Crystals of space group Cm that contain bromine: locating a crystal with a chosen band gap

This search covers 12 crystals of space group Cm that contain bromine. We seek a band gap of 1.10 eV within 0.10 eV. Each candidate is calculated in turn with PBE+D3(BJ) in VASP. Earlier calculations give the formation energy of each candidate:

| candidate | formation energy (eV/atom) |
|---|---|
| Y2BBr2N | -1.50 |
| GaCuIBr3 | -0.67 |
| Al2SbBr | -0.16 |
| Al2PBr | -0.38 |
| Bi2Sb2As3Br3 | -0.22 |
| Al2AsBr | -0.32 |
| As2P5Br3 | -0.08 |
| NbSeSBr2 | -0.95 |
| MgCdBr2Cl2 | -1.49 |
| Al2BiBr | -0.12 |
| Mg4I3Br5 | -1.59 |
| CaMgBr2Cl2 | -2.12 |

Among crystals of space group Cm that contain bromine, those with a higher formation energy mostly have a smaller band gap, according to earlier results. The search uses this trend.

First, CaMgBr2Cl2: the band gap is 4.48 eV.

Too high, so a crystal with a higher formation energy is tried: GaCuIBr3, at -0.67 eV/atom, which gives 0.15 eV.

A straight line gives about -0.99 eV/atom for the formation energy. Among the remaining crystals, NbSeSBr2 (-0.95 eV/atom) is nearest. The result is 1.04 eV.

The result is close enough to 1.10 eV, so this is the crystal looked for.